# Which of the crystals of three elements has the wanted formation energy

The question is which of 11 crystals of three elements has a formation energy of -2.212 eV/atom to within 0.100 eV/atom. The formation energy is obtained candidate by candidate from MACE-MPA-0+D3(BJ) calculations in MACE. Each candidate has already had its mean nearest-neighbour distance calculated, and these earlier results are summarised below.

```
candidate  structure  mean nearest-neighbour distance (Å)
GaIn3N4         P3m1                                2.083
Rb6Br4O         R-3c                                2.997
KNbO3            R3m                                2.089
Mg2Ge3O8        C2/m                                1.906
Zr3HfO8         C2/c                                2.072
GaIn2P3         Imm2                                2.438
Bi3SbTe6          Cm                                3.071
BiSbTe2         P3m1                                3.047
HfSeS           P3m1                                2.574
SnSiO4          Ima2                                1.731
Al2SbAs          R3m                                2.499
```

Among crystals of three elements, a larger mean nearest-neighbour distance has mostly gone together with a higher formation energy in earlier results. This trend, which we apply only within crystals of three elements, guides our choice.

Beginning with Al2SbAs, we find a formation energy of -0.223 eV/atom. That is too high, so the next candidate should have a smaller mean nearest-neighbour distance: SnSiO4, with 1.731 Å, which gives -2.150 eV/atom. This crystal satisfies the target of -2.212 eV/atom, which ends the search.